Crystals of four elements with a chosen maximum zone-centre phonon frequency without LO shift

Among 8 crystals of four elements, one is wanted with a maximum zone-centre phonon frequency without LO shift of 224 cm⁻¹, give or take 20 cm⁻¹. The maximum zone-centre phonon frequency without LO shift comes from SevenNet-l3i5 calculations in SevenNet, run for one candidate at a time. The volume per atom of each candidate comes from earlier calculations and is collected in the following table.

<table>
<tr><th>candidate</th><th>volume per atom (Å³)</th></tr>
<tr><td>Ti4AlW2Sn (R-3m)</td><td>16.7</td></tr>
<tr><td>MoSnTe2S2 (Imm2)</td><td>28.6</td></tr>
<tr><td>LuYMgGe2 (Cmmm)</td><td>21.9</td></tr>
<tr><td>CoPdSi2Ge2 (R-3m)</td><td>15.4</td></tr>
<tr><td>YScGaN3 (P3m1)</td><td>12.1</td></tr>
<tr><td>HfWMo2N4 (P2/m)</td><td>10.5</td></tr>
<tr><td>Cd4Ni2Te3Se3 (Pm)</td><td>28.0</td></tr>
<tr><td>ZrNbPb2O6 (Pmm2)</td><td>14.6</td></tr>
</table>

Among crystals of four elements, a larger volume per atom has mostly gone with a lower maximum zone-centre phonon frequency without LO shift in earlier results. That is a useful guide for picking the next candidate.

The first candidate is YScGaN3, and its maximum zone-centre phonon frequency without LO shift comes out as 612 cm⁻¹. Since the result is above the target, a crystal with a larger volume per atom comes next. Cd4Ni2Te3Se3, at 28.0 Å³, gives 218 cm⁻¹. So this is the crystal in question, and the search stops after two runs.